Screening crystals that contain indium by shear modulus

Which of 13 crystals that contain indium has a shear modulus of 21.5 GPa, within 2.0 GPa? This is found by calculations with PET-OMAD-S in UPET 0.3.1, one candidate at a time.

Earlier work provides mean nearest-neighbour distance for each candidate, as listed in the following table.

```
candidate         structure  mean nearest-neighbour distance (Å)
Al2In2Sb3As            Fmm2                               2.6017
Al3GaIn4N8             P3m1                               1.9747
AlIn7Sb3As2P3            Pm                               2.5616
AlIn2SbP2              P3m1                               2.5047
AlIn3N4                  Pm                               2.0224
In4Se3                 R-3m                               2.8721
In2Pd          antifluorite                               2.7537
Mg2AlIn3S8             R-3m                               2.4737
ScInO3             P6_3/mmc                               2.0796
In6Sb3AsP2             Pmm2                               2.6735
ZnInBiTe                R3m                               2.7429
YInN2                P2_1/m                               2.3250
GaInS3             P6_3/mmc                               2.4493
```

The choice is guided by earlier results for crystals that contain indium. In these, a larger mean nearest-neighbour distance mostly went with a lower shear modulus. The first choice is ZnInBiTe, with a result of 16.9 GPa. The value is too low. The next candidate, In6Sb3AsP2, has a smaller mean nearest-neighbour distance (2.6735 Å). For it, 21.9 GPa is obtained. This crystal meets the requirement. The search is finished after two runs.